Al2AsP (R3m): determination of the biaxial strain in the (0001) plane that yields a target mean nearest-neighbour distance

It is to be determined at which biaxial strain in the (0001) plane the mean nearest-neighbour distance of Al2AsP (R3m) reaches 2.4108 Å, within 0.0020 Å. This is answered by calculations with WC in GPAW. Runs are possible at the following settings only: -2.4, -1.2, 0, +1.2 and +2.4 %.

A first calculation at 0 % yields 2.3935 Å. So far the result is too low. It is known that stretching a crystal usually moves its atoms apart. The search is therefore moved to +1.2 %, and 2.4033 Å is obtained. A linear estimate places the target at about +2.1 %. Since +2.4 % is the nearest setting available, the next run is made there, with a result of 2.4112 Å. With this result inside the tolerance, the search is complete after three runs.